Of 13 crystals that contain yttrium, the one whose maximum zone-centre phonon frequency without LO shift equals 613 cm⁻¹ to within 20 cm⁻¹ is to be identified. Calculations are done singly, with PBE using the unnamed code. The following table gives the known mean atomic mass of each candidate.

| candidate | mean atomic mass (u) |
|---|---|
| Y2ScAlO6 (R3) | 35 |
| Y2ScGaN4 (I4/mmm) | 44 |
| YSc4AlN6 (C2/m) | 32 |
| Y2Sc3InN6 (C2/m) | 43 |
| YAg2 (I4/mmm) | 102 |
| YSc3InN5 (R3m) | 41 |
| YPS4 (I-4) | 41 |
| Y3Mg4Sc (Im-3m) | 51 |
| YAlO3 (R32) | 33 |
| Y2Si2O7 (C2/m) | 31 |
| Y2CN (R-3m) | 51 |
| LiYTeSe (P3m1) | 76 |
| LiYTe2 (R3m) | 88 |

Previous results for crystals that contain yttrium point to an opposing tendency, namely that a higher mean atomic mass mostly accompanies a lower maximum zone-centre phonon frequency without LO shift. This informs the choice. First, Y2Sc3InN6 was calculated, giving 581 cm⁻¹. The value lies below the target. The next calculation was for YSc3InN5, which has a lower mean atomic mass (41 u), and the result was 604 cm⁻¹. The result matches the target of 613 cm⁻¹, so this is the crystal that was looked for. The search took two runs.